### Finding the pressure that gives Ti3SiC2 (P6_3/mmc) a target lattice parameter a

The task is to find the pressure at which Ti3SiC2 (P6_3/mmc) has a lattice parameter a of 3.04 Å, within 0.01 Å. Calculations with PET-OMat-S in UPET provide the answer. Only the settings 0, 1.5, 3 and 6 GPa are available for runs.

A first calculation at 0 GPa gives 3.08 Å. So far the result is too high. We know that pressure usually shortens the lattice parameters. This tells us which side to search, and the next run uses 3 GPa, which gives 3.06 Å. The last two runs, joined by a straight line, suggest about 6.0 GPa. The closest available choice is 6 GPa, and it yields 3.04 Å. That meets the target within the tolerance. The search ends here, after three runs.